# The pressure at which Ga3InSe3S (P3m1) reaches a set change in volume per atom

This section looks for the pressure that gives Ga3InSe3S (P3m1) a change in volume per atom of −9.3 %, within 0.3 %. All runs use PET-OMat-S+D3(BJ) in UPET. Calculations are available only at 1, 2, 3 and 4 GPa.

A first calculation at 3 GPa yields −7.4 %. The target is lower than this. To learn which way to go, a second run is made at 4 GPa. It yields −9.2 %. The tolerance is met. The search took two runs in total.